This search concerns SiS2 (single layer): which share of S replaced by Se gives a band gap of 2.71 eV, within 0.04 eV? Each run is a PBEsol calculation in PySCF 2.15.1. All structures used here come from a prior relaxation with PBE. We can only run the calculations at 0, 12.5, 50, 75 and 100 %.

The search opens with a run at 50 %, which gives 2.84 eV. Since the value is too high and one run cannot tell the direction, we also run at 0 %. The result is 3.28 eV. Following a straight line through the two latest results, the target should lie near 65 %. The run at 75 %, the nearest setting, gives 2.69 eV. With 2.69 eV at 75 %, the target is met. In total we needed three runs.